The task is to identify, from 13 crystals of space group P2_1/c, a crystal whose mean nearest-neighbour distance equals 2.332 Å within 0.040 Å. I proceed candidate by candidate, calculating the mean nearest-neighbour distance with rev-vdW-DF2 in VASP.

To guide the search, I use the mean atomic mass, which is known for all candidates and given below.

\begin{tabular}{lr}
\hline
candidate & mean atomic mass (u) \\
\hline
As2S3 & 49.2 \\
Sn3O4 & 60.0 \\
SnBr4 & 87.7 \\
MoO3 & 36.0 \\
Sb2O3 & 58.3 \\
Si5O6 & 21.5 \\
InCl3 & 55.3 \\
PdPtSe4 & 102.9 \\
Sn5O6 & 62.7 \\
AuI3 & 144.4 \\
PdSeS & 72.5 \\
PdPtTe4 & 135.3 \\
SiS2 & 30.7 \\
\hline
\end{tabular}

Earlier results for crystals of space group P2_1/c show that those with a higher mean atomic mass mostly have a larger mean nearest-neighbour distance. I use this to guide the choice of the next candidate. For InCl3, the first candidate, I obtain 2.376 Å. As the value is too high, I went on to As2S3, whose mean atomic mass of 49.2 u is lower. The calculation gives 2.305 Å. This is the crystal I was looking for, so the search ends here, after two runs.